### Crystals of three elements: locating a crystal with a prescribed density

From 10 crystals of three elements, a crystal with a density of 10.228 g/cm³, within 0.300 g/cm³, was sought. Each candidate was calculated individually with r2SCAN in the unnamed code.

The following table gives the mean atomic mass of each candidate, which was available beforehand.

```
candidate         mean atomic mass (u)
V6WN7 (R-3)                         42
TiNb3C4 (Pm-3m)                     47
CaMnF6 (Fm-3m)                      26
Ir3SnO8 (Immm)                      69
GaI3O9 (P6_3)                       46
Te6Br2O11 (Cmcm)                    58
MgHfN2 (P3m1)                       58
Ca3GeP (Pm-3m)                      45
Ti2CuAg (P3m1)                      67
Al2Cu3Pt3 (R-3m)                   104
```

The choice was guided by earlier results for crystals of three elements, in which a higher mean atomic mass mostly went with a higher density. The first candidate was Al2Cu3Pt3, for which the density came out as 12.753 g/cm³. The next candidate, Ir3SnO8, was chosen for its lower mean atomic mass of 69 u, because the previous value was too high. It gave 10.346 g/cm³. With this result, the crystal that was looked for had been found.